## The band gap of crystals that contain phosphorus and a search for a chosen value

The task is to pick, from 11 crystals that contain phosphorus, one with a band gap of 1.396 eV, allowing 0.080 eV either way. The band gap of each candidate is calculated with HSE06 in VASP 6.6.1, one at a time. Keep in mind that a different method, r2SCAN, was used to relax the crystal structures before these calculations were done.

We do not need to calculate the mean atomic mass, because it is already known for all candidates, and the table lists it.

```
candidate      structure  mean atomic mass (u)
Al2InAsP2           Imm2                 50.94
HgP2              P2_1/c                 87.51
AlGa2InP4          P-42m                 50.64
Al4SbAsP2          I-42m                 45.82
ZnIn4P4S             R3m                 68.06
Al2In4Sb5P          P3m1                 96.08
In6As5P               Pm                 91.21
LiZnP       half-Heusler                 34.43
Ga3Sb2P             Imm2                 80.61
In3AsP2            I-4m2                 80.22
TaNbP2                Pc                 83.95
```

To choose among the candidates, we relied on a trend seen in earlier results for crystals that contain phosphorus: a higher mean atomic mass mostly goes with a smaller band gap.

The first candidate is Al4SbAsP2, and its band gap comes out as 1.567 eV. Since we are above the target, we look for a higher mean atomic mass. For AlGa2InP4 it is 50.64 u, and the result is 2.242 eV. The result for AlGa2InP4 moved away from the target, against the rule of thumb. So the mean atomic mass is not all that counts, and we continue the search. We need to bring the value down, so the next crystal should have a higher mean atomic mass. We pick In3AsP2 (80.22 u) and get 1.022 eV. A linear estimate from the last two results points to a mean atomic mass of roughly 71.15 u. Among the crystals not yet calculated, ZnIn4P4S is nearest at 68.06 u, and we obtain 1.385 eV. With 1.385 eV, ZnIn4P4S is a crystal that meets the target. That took four runs.